Finding the strain along [0001] under uniaxial stress that gives K4SeS (R-3m) a chosen uniaxial stress

The target is a uniaxial stress of -0.378 GPa for K4SeS (R-3m), within 0.040 GPa, and the variable to adjust is the strain along [0001] under uniaxial stress. Each run was a calculation with PBEsol in Quantum ESPRESSO. Only a fixed set of settings was available for the calculations, namely -1.6, -0.8, +0.8 and +1.6 %, so the answer has to be one of these.

The search began with a run at +1.6 %, giving 0.350 GPa.

It is known that more stretching needs more tensile stress. As the result up to this point was too high, this pointed towards +0.8 %, which gave 0.172 GPa.

A linear estimate based on the last two runs gives about -1.67 %. The nearest available setting is -1.6 %, and there the result is -0.364 GPa.

Since this is within the tolerance, the search stopped at this point, having taken three runs.